Calculations with PBEsol in the unnamed code are used, one candidate at a time, to find which of 14 crystals that contain titanium has a formation energy of −0.3916 eV/atom to within 0.0600 eV/atom. For each candidate, the volume per atom is already known from earlier calculations and is given in the following table.

```
candidate   structure  volume per atom (Å³)
TiPdSi         P4/nmm                15.193
TiIn             Pmma                18.624
Ti2RuMoN2        Imm2                11.378
TiNbCu2          Pmmm                14.053
CaTiO3            R3c                11.215
TiMoN            Imma                11.779
ZrTiSn2        Pmn2_1                21.030
ZrTi2TaN4        P4mm                10.291
TiRu2Si       Heusler                13.081
HfTiSi3Ge          C2                15.201
TiAl5            C2/m                16.049
TiTaCN            R3m                10.209
Ti2N           rutile                12.029
Zr2HfTiSi8         Cm                15.616
```

Among crystals that contain titanium, a larger volume per atom has mostly gone with a higher formation energy in earlier results, and the choice of candidates follows this.

Starting with TiAl5, the calculation gives −0.1471 eV/atom. The result is too high, so the next candidate should have a smaller volume per atom: TiPdSi, at 15.193 Å³, which gives −0.4241 eV/atom. Here the tolerance is met, and this crystal is the one that was looked for.